### Screening crystals of space group C2/m for a target density

Aim: among 13 crystals of space group C2/m, find one with a density of 5.7 g/cm³, within 0.2 g/cm³. Candidates are calculated one by one with PBEsol in VASP.

Listed below, the mean atomic mass of every candidate, known beforehand.

| candidate | mean atomic mass (u) |
|---|---|
| Cd3TeS2 | 88 |
| Ca2TiPtO6 | 42 |
| HfW3O8 | 72 |
| Ca2LaTaO6 | 50 |
| Na3InCo2O6 | 33 |
| NbW4 | 166 |
| YScN2 | 40 |
| AlRuSb2O6 | 47 |
| TaGaN2O | 59 |
| Al3CoIr2 | 87 |
| YSc2Al2N5 | 30 |
| Ni2RhTe4 | 104 |
| Sn4Te2SeS | 105 |

Guide for the search: in crystals of space group C2/m, earlier results pair a higher mean atomic mass mostly with a higher density.

Starting with HfW3O8, the density comes out as 10.4 g/cm³. The result is too high. The next candidate is YSc2Al2N5, with a lower mean atomic mass of 30 u. It gives 4.7 g/cm³. Straight-line estimate: mean atomic mass 37 u. Next: YScN2, at 40 u. Result 5.2 g/cm³. Linear estimate from the last two results: mean atomic mass about 50 u. Closest remaining candidate Ca2LaTaO6 (50 u) gives 5.8 g/cm³. That matches the target within tolerance. The search ends with this crystal.